I search for the biaxial strain in the (0001) plane at which the volume per atom of Cd2TeS (P3m1) comes to 29.736 Å³, accepting a deviation of 0.090 Å³. Each run is a Stillinger-Weber calculation in LAMMPS. I can only carry out calculations at 0, +1.5, +3 and +4.5 % and at no other setting.

At 0 % I obtain 29.130 Å³.
+3 % is the next setting I try, because the value is too low and stretching a crystal usually gives it more volume. It yields 30.320 Å³.
A straight line through the last two runs reaches the target at about +1.5 %. The nearest available setting is +1.5 %, which gives 29.725 Å³.
That is close enough to the target of 29.736 Å³, and I stop.